A crystal with a chosen electron affinity among films with (001) faces

We search 8 films with (001) faces for an electron affinity of 4.71 eV, within 0.10 eV, calculating one candidate at a time with PBE0@PBE in GPAW. All structures were taken after a relaxation with PBE.

For each candidate, the band gap is already known from previous calculations:

| candidate | crystal structure | film | band gap (eV) |
|---|---|---|---|
| KIO4(001) | I4_1/a | 9.7 Å | 5.38 |
| TaNO(001) | P2_1/c | 5.2 Å | 3.75 |
| YNbO4(001) | P2/c | 10.6 Å | 6.20 |
| LaNbO4(001) | I4_1/a | 8.8 Å | 6.67 |
| ZrSnO4(001) | I4_1/amd | 3.4 Å | 2.33 |
| GeO2(001) | Pbcn | 9.7 Å | 4.73 |
| KF(001) | rock salt | 5.4 Å | 7.66 |
| ZrO2(001) | P2_1/c | 8.0 Å | 6.59 |

Earlier results for films with (001) faces show that those with a larger band gap mostly have a smaller electron affinity. This guides the choice among the candidates.

1. Starting with KF(001), we obtain an electron affinity of 0.47 eV.
2. The result is below the target. We turn to TaNO(001), whose band gap is smaller at 3.75 eV, and obtain 3.74 eV.
3. A straight line through the last two results puts the target at a band gap of about 2.59 eV. Of the remaining candidates, ZrSnO4(001) comes nearest, with 2.33 eV, and it gives 5.05 eV.

No crystal meeting the condition was found in three runs. Taken together with the guiding rule, the results narrow the wanted band gap to the interval between 2.33 eV and 3.75 eV. The untried candidates all lie outside it, so the search ends. The closest value obtained was 5.05 eV, for ZrSnO4(001).